Using VASP with PBEsol, a series of runs for KZnF3 (cubic perovskite) was made to locate the pressure that gives a shear modulus of 49.3 GPa to within 0.6 GPa. Runs are restricted to 0, 3, 6 and 12 GPa.

The first run, at 0 GPa, gives 36.6 GPa.
Here the opening run sat at a limit of the range and came out too low. The search therefore turns to the remaining side, where 6 GPa gives 43.4 GPa.
A linear estimate from the last two points puts the target near 11.2 GPa, so the next run is at 12 GPa, the closest available setting. It yields 48.9 GPa.
This lies within the tolerance, so the search ends here.